### Finding the strain along [0001] under uniaxial stress at which Si2GeC (R3m) reaches a chosen transverse strain

This part asks at which strain along [0001] under uniaxial stress the transverse strain of Si2GeC (R3m) comes to 0.8 %, with a tolerance of 0.1 %. To answer this, calculations were run with LDA in CP2K 2026.2. Only a fixed set of settings is available for the runs, namely -3, -1.5, +1.5 and +3 %.

A first run is made at +1.5 %, and it gives -0.6 %. Because a crystal that is stretched in one direction usually shrinks across it, and the value at this point is too low, it makes sense to move to -3 %. This run gave 1.6 %. From the last two runs, a straight line would reach the target near -1.4 %. Since the nearest available setting is -1.5 %, the next run uses it and gives 0.8 %. This is within the tolerance of the target, so the search ends here.